### Finding the share of Ge replaced by C that gives GeSn (zinc blende) a chosen volume per atom

The aim is to set the share of Ge replaced by C so that GeSn (zinc blende) reaches a volume per atom of 15.5 Å³, to within 0.6 Å³. Calculations with PBEsol in the unnamed code are used for this. The available settings are 0, 25, 50, 75 and 100 %. No others can be run.

At 50 %, the starting point, the value is 21.7 Å³. The result lies above the target, and one run gives no direction. So we also run at 0 %, which gives 28.6 Å³. On a straight line through the last two results, the target lies at about 95 %. At 100 %, the nearest available setting, we get 15.9 Å³. The target is met, so the search finishes.